The task is to find, among 8 crystals of space group Cm, one with a volume per atom of 14.0 Å³ within 0.4 Å³. The volume per atom is calculated with PBEsol in CP2K, candidate by candidate. Each candidate's mean atomic mass is known beforehand:

| candidate | mean atomic mass (u) |
|---|---|
| Al3Ga2InN6 | 35 |
| TiCrCN | 31 |
| Al3Ga2InP6 | 43 |
| Ga3InO6 | 42 |
| Si4Ge4SnC | 53 |
| Al3Ga2InAs6 | 65 |
| VCoNiRuSi8 | 41 |
| Ta3SbN4O4 | 65 |

For crystals of space group Cm, earlier results link a higher mean atomic mass mostly to a larger volume per atom. The next candidate is chosen accordingly.

1. Run 1, Al3Ga2InP6: 21.4 Å³.
2. Since the value is too high, we pick TiCrCN, whose mean atomic mass is lower at 31 u. The result is 9.0 Å³.
3. Linear estimate from the last two results: mean atomic mass about 36 u. Nearest remaining: Al3Ga2InN6, with 35 u, giving 11.7 Å³.
4. A straight line through the last two results meets the target at a mean atomic mass of about 38 u, so we calculate VCoNiRuSi8, the nearest remaining at 41 u, and get 13.8 Å³.

With the target, 14.0 Å³, met, this is the crystal sought. The search ends after four runs.